**Searching crystals that contain cadmium for a given mean nearest-neighbour distance**

Question: which of 10 crystals that contain cadmium has a mean nearest-neighbour distance of 2.48 Å, within 0.04 Å? The mean nearest-neighbour distance is calculated with PET-OMat-S in UPET 0.3.1, one candidate at a time. Known beforehand is the mean atomic mass of every candidate:

\begin{tabular}{lrr}
\hline
candidate & structure & mean atomic mass (u) \\
\hline
CdPbTeSe & R3m & 132 \\
CdHg3S4 & P3m1 & 105 \\
ZnCdAs4 & F222 & 80 \\
Cd2Hg2SeS3 & Pmm2 & 100 \\
CdSb & P4/mmm & 117 \\
ZnCdSe2 & Cm & 84 \\
Ga2CdS4 & spinel & 54 \\
MnCrCd2Pt2 & Cm & 120 \\
Zn4CdO5 & Cm & 45 \\
CdMoSnO6 & P312 & 47 \\
\hline
\end{tabular}

Guide: among crystals that contain cadmium, earlier results link a higher mean atomic mass with a larger mean nearest-neighbour distance in most cases. The search starts with MnCrCd2Pt2, which gives 2.72 Å. The value exceeds the target, so the choice moves to a lower mean atomic mass. Cd2Hg2SeS3 (100 u) gives 2.60 Å. The last two results give a linear estimate of about 80 u for the mean atomic mass. Among the rest, ZnCdAs4 (80 u) is nearest. It gives 2.53 Å. Since the value is too high, the next candidate has a lower mean atomic mass: Ga2CdS4, with 54 u. Result: 2.50 Å. After four runs, Ga2CdS4 meets the target with 2.50 Å.